We determine the pressure at which the density of PbTiO3 (cubic perovskite) reaches 8.41 g/cm³, within 0.03 g/cm³, using PET-OMat-S calculations in UPET 0.3.1. Calculations are available only at 0, 4, 8, 12 and 16 GPa.

A first run at 0 GPa returns 8.04 g/cm³. The value so far is too low. Since pressure raises the density, the next run used 4 GPa, which gave 8.22 g/cm³. A straight line through the two most recent points meets the target near 8.2 GPa. The run at 8 GPa, the nearest possible setting, yields 8.39 g/cm³. The target of 8.41 g/cm³ is thus met within the tolerance, and the search stops here.